Among 9 crystals of space group Cm that contain sulfur, we look for a formation energy of −0.7559 eV/atom, allowing 0.0200 eV/atom. Candidates are calculated one after another with PBEsol in VASP 6.6.1. The mean atomic mass is already known for each candidate and is listed below.

| candidate | mean atomic mass (u) |
|---|---|
| ZnPbS2 | 84.2 |
| Zn5Se2S3 | 58.1 |
| Hf2Sn2TeS7 | 78.9 |
| CsK3SeS5 | 48.9 |
| Zn3Ga3SbAs2S3 | 64.4 |
| RuTeS | 86.9 |
| Nb2B2SO7 | 29.3 |
| ZrPtTe2S2 | 100.9 |
| CsK3S6 | 44.3 |

We are guided by a trend from earlier results for crystals of space group Cm that contain sulfur: a higher mean atomic mass mostly comes with a higher formation energy.

1. The first candidate is CsK3S6, with a formation energy of −0.8400 eV/atom.
2. The value is too low, and CsK3SeS5, having a higher mean atomic mass of 48.9 u, is therefore examined. It gives −0.8332 eV/atom.
3. The result is below the target. Next is Zn5Se2S3, with a higher mean atomic mass of 58.1 u, giving −0.7484 eV/atom.

With this result the crystal meets the target of −0.7559 eV/atom, and we stop after three runs.